# Screening crystals of space group Fmmm for a specified density

Problem: 13 crystals of space group Fmmm are candidates for a density of 10.12 g/cm³, within 0.40 g/cm³. We calculate them one by one with PBEsol in VASP 6.6.1.

The candidates, with their known mean atomic mass:

\begin{tabular}{lr}
\hline
candidate & mean atomic mass (u) \\
\hline
Fe4Ru & 64.89 \\
Al3Mo2 & 54.57 \\
SrPd2As2 & 90.06 \\
Nb2W3 & 147.47 \\
W2Mo3 & 131.11 \\
Ca7MgC16 & 20.71 \\
VFe4 & 54.86 \\
Ta2Mo & 152.62 \\
CuGe2 & 69.60 \\
Ag2W3 & 153.45 \\
Co3Rh2 & 76.52 \\
NbMo2 & 94.94 \\
Fe3Ni2 & 56.98 \\
\hline
\end{tabular}

For crystals of space group Fmmm, earlier results show that those with a higher mean atomic mass mostly have a higher density, so the choice follows mean atomic mass.

The search begins with Ag2W3, giving 15.87 g/cm³. To bring the value down, we choose a lower mean atomic mass. SrPd2As2 has 90.06 u and gives 7.70 g/cm³. By a straight line through the last two points, the target needs a mean atomic mass near 108.84 u. NbMo2, with 94.94 u, is closest among the rest and yields 9.87 g/cm³. This is the crystal sought, found after three runs.